HfSiO4 (I4_1/amd): the thickness of a film with (110) faces that gives a band gap of 5.091 eV within 0.030 eV is sought. Each run uses r2SCAN in the unnamed plane-wave code. Runs are possible only at 4.7, 7, 9.4 and 11.7 Å.

The starting run, at 7 Å, yields 4.867 eV. The value falls short of the target. A probe at 9.4 Å returns 5.072 eV. That meets the target of 5.091 eV within tolerance. Search closed after two runs.